**Target density for NbVP2 (Imm2): scan of biaxial strain in the (001) plane**

Calculations with SevenNet-0 in SevenNet determine the biaxial strain in the (001) plane that brings the density of NbVP2 (Imm2) to 5.84 g/cm³ within 0.01 g/cm³. Runs are possible only at -4.5, -3, -1.5 and 0 %.

The first run, at −4.5 %, gives 5.97 g/cm³.

−1.5 % comes next, because the value is too high and stretching a crystal usually lowers its density. It yields 5.84 g/cm³.

The search is complete after two runs, as this result lies within tolerance.